This page records a search for the biaxial strain in the (001) plane that brings the volume per atom of SiSn3O8 (Immm) to 11.38 Å³ (tolerance 0.02 Å³), using rigid-ion Morse in LAMMPS 22 Jul 2025. I have 0, +0.75, +1.5 and +2.25 % to choose from when setting up runs, and nothing in between.

The first run, at 0 %, gives 11.06 Å³.

The result so far is too low. Since stretching a crystal usually gives it more volume, I moved to +0.75 %, which gives 11.16 Å³.

The linear estimate from the last two points is about +2.40 %. I ran the closest available setting, +2.25 %, and got 11.37 Å³.

That is within the tolerance, so the search ends here.